We want the biaxial strain in the (111) plane at which the strain normal to the plane of CdSe (zinc blende) reaches 1.5 %, within 0.1 %, and we find it with PBE+D4 calculations in CP2K 2026.2. The runs are limited to -1.5, -0.75, +0.75 and +1.5 %, and nothing in between.

Our first try is at -0.75 %, and it comes out at 0.7 %. Right now we are too low. Here the physics helps: a crystal that is stretched in a plane usually gets thinner across it. That points us to -1.5 %, which gives 1.4 %. Close enough: the result sits within the tolerance, so the search ends here.